Candidates for a given longitudinal speed of sound from crystals of space group P4/m

The goal is to find, among 11 crystals of space group P4/m, a crystal with a longitudinal speed of sound of 5.261 km/s. A deviation of 0.070 km/s is accepted. The longitudinal speed of sound of each candidate is computed separately with MACE-MPA-0 in MACE.

The table below gives the mean nearest-neighbour distance of each candidate, taken from earlier calculations.

```
candidate,mean nearest-neighbour distance (Å)
Fe5Rh4Ir,2.6094
TaNbAg2O6,2.1245
Fe5CuRh4,2.5743
HfCd2SnO6,2.1319
Sr2HfNbO6,2.1855
Sr2HfPbO6,2.2039
Fe5NiRh4,2.5487
Na2TaNbO6,2.1087
Sr2HfTiO6,2.1313
HfGe2SnO6,2.1365
Li2VBiO6,2.0239
```

The choice of candidates follows a trend seen in earlier results for crystals of space group P4/m. In these, a larger mean nearest-neighbour distance usually comes with a lower longitudinal speed of sound. The first candidate is Na2TaNbO6. Its longitudinal speed of sound comes out as 6.905 km/s. This is too high. A crystal with a larger mean nearest-neighbour distance is next: Fe5Rh4Ir, with 2.6094 Å. It gives 5.088 km/s. The target is estimated at a mean nearest-neighbour distance of about 2.5617 Å by a straight line through the last two points, and Fe5CuRh4, with 2.5743 Å, is the closest remaining choice. It gives 5.171 km/s. The value is below the target. The next candidate needs a smaller mean nearest-neighbour distance. Fe5NiRh4 has 2.5487 Å and gives 5.286 km/s. This crystal fulfils the target of 5.261 km/s. The search is complete.